# Protocol: the pressure needed for a target minimum direct gap of BaS (rock salt)

I want to find the pressure at which BaS (rock salt) has a minimum direct gap of 3.685 eV, within 0.008 eV. For this, I run G0W0@LDA calculations in ABINIT 10.8.3. I took the crystal structures from a previous relaxation with r2SCAN. The set of settings I can compute is fixed to 0, 1, 2 and 3 GPa, and no other setting can be checked.

At 0 GPa, the first calculation yields 3.775 eV. 1 GPa is my second choice: the first run sat at one end of the available settings and returned a value that was too high, so the remaining options all lie on one side. The run with 1 GPa gives 3.731 eV.

The linear estimate from the last two runs is about 2.0 GPa. The closest setting is 2 GPa. It gives 3.682 eV. This is close enough to 3.685 eV, so no further run is needed.